Tuning the effective hole mass of MgCd2SnO4 (Amm2) by strain along [010] under uniaxial stress

The question is: what strain along [010] under uniaxial stress brings the effective hole mass of MgCd2SnO4 (Amm2) to 0.75 mₑ, to within 0.01 mₑ? The calculations use r2SCAN+D3(BJ) in VASP. Only the following settings can be used in a run: -2, -1, 0, +1 and +2 %.

Starting at 0 %, the calculation gives 0.69 mₑ. The value is below the target. With only one run we cannot tell which way to move, so we try -1 %. The result is 0.67 mₑ. A linear estimate from the last two runs puts the target near +3.0 %. We use the closest available setting, +2 %. It gives 0.75 mₑ. No further runs are needed, because this value is within the tolerance. In total, the search took three runs.